**A crystal of required mean nearest-neighbour distance, sought among crystals that contain sulfur**

Candidates are drawn from 11 crystals that contain sulfur, and for each in turn the mean nearest-neighbour distance is calculated with PBE+D3(BJ) in VASP 6.6.1. The aim is a value of 2.440 Å, within 0.006 Å. The known mean atomic masses of the candidates are as follows.

| candidate | mean atomic mass (u) |
|---|---|
| VSn2Se3S3 (P3m1) | 69.1 |
| NbWSe3S (P3m1) | 91.0 |
| SiS2 (rutile) | 30.7 |
| Mo4Se3S5 (Cm) | 65.1 |
| MoTeS (R3m) | 85.2 |
| Al4In4Te2Se3S3 (P3m1) | 72.2 |
| NbMo3S8 (P-6m2) | 53.1 |
| PtWS4 (R3m) | 84.5 |
| Nb2Mo2Se3S5 (P3m1) | 64.6 |
| Ta3NbS8 (Pmm2) | 74.4 |
| HfSnTe2S2 (P3m1) | 102.8 |

For crystals that contain sulfur, earlier calculations indicate that the mean nearest-neighbour distance is mostly larger where the mean atomic mass is higher. The selection of candidates follows this trend.

The first candidate is VSn2Se3S3, with a mean nearest-neighbour distance of 2.572 Å.

The value lies above the target, so NbMo3S8, whose mean atomic mass of 53.1 u is lower, is calculated next, giving 2.415 Å.

The result falls short of the target. The next candidate is therefore Nb2Mo2Se3S5, whose mean atomic mass is higher at 64.6 u, and it yields 2.464 Å.

Outcome: no match found. The results gathered, taken together with the rule that steered the search, place the mean atomic mass of the wanted crystal between 53.1 u and 64.6 u. No remaining candidate has a mean atomic mass in that interval. Closest result: Nb2Mo2Se3S5, with 2.464 Å.